Locating the target basal-plane Drude plasma energy in a screen of crystals of space group P4mm that contain tungsten

We look for a crystal among 10 crystals of space group P4mm that contain tungsten with a basal-plane Drude plasma energy of 4.62 eV, to within 0.06 eV. Each run covers one candidate, with PBE in VASP 6.6.1. The table lists the volume per atom of each candidate as obtained in earlier calculations.

```
candidate	volume per atom (Å³)
TiCoRuW	13.989
AlNiCuW	13.112
NbWSi2Ge2	15.067
WMoSi2Ge2	14.513
TiAgRuW	16.242
TaWSi2Ge2	15.053
TiCuRuW	14.615
NbCr2WN2	10.989
TiPtRuW	15.617
TiNiRuW	14.334
```

In earlier results for crystals of space group P4mm that contain tungsten, the basal-plane Drude plasma energy is mostly lower where the volume per atom is larger. This is used to pick candidates. We start with TiCoRuW. Its basal-plane Drude plasma energy comes out as 4.88 eV. The result is above the target, so the next candidate has a larger volume per atom. WMoSi2Ge2, at 14.513 Å³, gives 2.27 eV. A straight line through the last two results puts the target at a volume per atom of about 14.041 Å³. Of the remaining candidates, TiNiRuW comes nearest (14.334 Å³) and gives 4.57 eV. The target of 4.62 eV is met, and the search ends with this crystal.